## Finding the shear strain between [0001] and [1-100] that gives LaLuO3 (P3m1) a chosen static permittivity

This search asks which shear strain between [0001] and [1-100] gives LaLuO3 (P3m1) a static permittivity of 23.1, with a tolerance of 0.1. The answer comes from a series of calculations with PBE in VASP. Only 0, +2.25, +4.5 and +6.75 % are available as settings for the runs, and any answer must be chosen from among them.

At +6.75 %, the starting point of the search, the result is 22.7. Since the first run sat at the edge of the available settings and its value was too low, all remaining candidates lie on one side. Of these, +4.5 % comes next, and it gives 23.1. That result is close enough to the target, 23.1, and the search ends after two runs.